The search covers 14 crystals of space group P2_1 and looks for a density of 2.77 g/cm³ ± 0.20 g/cm³. Each candidate gets its own PBEsol calculation in VASP 6.6.1. The mean atomic mass of every candidate is already known:

| candidate | mean atomic mass (u) |
|---|---|
| WMoSe6 | 94.2 |
| NbVO4 | 34.6 |
| SiGe | 50.4 |
| AlGaIn2N4 | 47.8 |
| Cs2HgBr4 | 112.3 |
| Ge4SnPb | 102.7 |
| ScAlInN3 | 38.1 |
| CaLiSiHO4 | 17.5 |
| ZrHf3O8 | 62.9 |
| Sc2V2AlGaAs2 | 54.8 |
| HfNbO4 | 55.9 |
| Cr2GaAs | 62.2 |
| ZnH4SeN2 | 22.0 |
| VCoSi2 | 41.5 |

Earlier results for crystals of space group P2_1 show a trend: the mean atomic masses and densities mostly rise together. This trend steers the choice of the next candidate. The search begins with Sc2V2AlGaAs2, whose density is 5.62 g/cm³. The value is too high. Next comes CaLiSiHO4, with a lower mean atomic mass of 17.5 u, and it gives 2.72 g/cm³. This crystal meets the target of 2.77 g/cm³. The search ends after two runs.